The question considered is which thickness of a film with (110) faces brings the surface energy of TiO2 (I4_1/amd) to 1.174 J/m², with a tolerance of 0.010 J/m². It is answered by MACE-MPA-0 calculations in MACE. Results exist for the settings 4, 6.7, 9.3 and 12 Å only. Intermediate settings were not computed.

The search begins at 9.3 Å, where the result is 1.101 J/m². Being too low, the result calls for a second run. With no direction known from one run, 4 Å is chosen, giving 1.309 J/m². The results at 4 Å and 9.3 Å bracket the target. A run at the intermediate setting 6.7 Å gives 1.169 J/m². The search therefore ends, having required three runs in total.